Goal of this workflow: a mean nearest-neighbour distance of 2.505 Å (within 0.003 Å) for SiGe (Pmma), reached by adjusting the share of Ge replaced by Sn. Each run is a GFN1-xTB calculation in tblite. The set of settings that can be run is fixed to 0, 25, 50, 75 and 100 %.

At 25 %, the first calculation comes out at 2.454 Å. This is too low. To find out which way the value moves, we make a second run at 50 % and get 2.464 Å. We keep going the same way, now to 100 %, since the last step did not reach the target. The result is 2.503 Å. This is within the tolerance of the target, so the search stops here.